## Search over biaxial strain in the (001) plane for a target density in BaCaLuAsO6 (P4_2/mmc)

At which biaxial strain in the (001) plane does the density of BaCaLuAsO6 (P4_2/mmc) come to 6.534 g/cm³, within 0.010 g/cm³? PET-OMat-S calculations in UPET were used to find out. Only the settings -1, 0, +1 and +2 % were available for runs.

The search started at 0 %, which gave 6.625 g/cm³. Because stretching a crystal usually lowers its density, and because the value so far was too high, the search continued with +2 %. This run gave 6.438 g/cm³. A straight-line estimate through the last two results gave roughly +1.0 %. Rounded to the nearest available setting, +1 %, this yielded 6.531 g/cm³. This was within the tolerance, and the search ended after three runs.